Among 10 crystals that contain phosphorus, I searched for the one whose effective electron mass is 0.211 mₑ, with a tolerance of 0.020 mₑ. I calculated the effective electron mass for each candidate in turn using r2SCAN+rVV10 in the unnamed plane-wave code. The following table shows the band gap of the candidates, as known from earlier calculations.

| candidate | structure | band gap (eV) |
|---|---|---|
| In3As2P | Imm2 | 0.413 |
| BP | zinc blende | 1.377 |
| AlGa4In3P8 | Pm | 1.590 |
| GaBP2 | P-6m2 | 0.719 |
| NaMnPO4 | Pnma | 2.864 |
| Li2BiPO6 | R3 | 1.971 |
| SiPbP2 | R3m | 0.513 |
| In5As3P2 | R3m | 0.422 |
| Zn2SiSnP4 | I-4 | 1.427 |
| ScPbPI2 | P-6m2 | 1.040 |

For crystals that contain phosphorus, earlier results suggest that the effective electron mass is mostly larger when the band gap is larger. I used this rule to pick candidates. I started with GaBP2, which gave 0.352 mₑ. Because the result was too high, I looked for a smaller band gap and chose In5As3P2 at 0.422 eV. I got 0.033 mₑ. A straight line through the last two results puts the target at a band gap of about 0.588 eV. Of the candidates left, SiPbP2 (0.513 eV) comes nearest, and it gave 0.326 mₑ. In the end, the search gave no crystal in the range I needed. My results and the search rule placed the wanted band gap between 0.422 eV and 0.513 eV, and none of the candidates still open to me has a value there. The nearest result I obtained belongs to SiPbP2, with 0.326 mₑ.